Finding a target density among crystals of two elements

In this exercise I search 10 crystals of two elements for a density of 5.9 g/cm³, within 0.4 g/cm³, calculating one candidate at a time with r2SCAN in the unnamed plane-wave code. The following table gives the known mean atomic mass of every candidate.

| candidate | mean atomic mass (u) |
|---|---|
| InAg (R-3m) | 111.3 |
| Hg3As2 (Pn-3m) | 150.3 |
| CuS (P6_3mc) | 47.8 |
| GaSn (I-4m2) | 94.2 |
| ZnO (R3m) | 40.7 |
| W2C (Pnnm) | 126.6 |
| Cu3W4 (P6/mmm) | 132.3 |
| NiS (NiAs type) | 45.4 |
| Ta2O5 (Cm) | 63.1 |
| YH2 (fluorite) | 30.3 |

Earlier results for crystals of two elements show that those with a higher mean atomic mass mostly have a higher density. I use this to choose the next candidate.

Starting with GaSn, I find 6.8 g/cm³. I need a lower value, so I go to a crystal with a lower mean atomic mass. For Ta2O5, with 63.1 u, I get 8.2 g/cm³. The result for Ta2O5 moved away from the target, against the rule of thumb, so mean atomic mass is not all that counts. I continue the search. I need a lower value, so I go to a crystal with a lower mean atomic mass. For NiS, with 45.4 u, I get 5.7 g/cm³. This is the crystal I was looking for, so the search ends after three runs.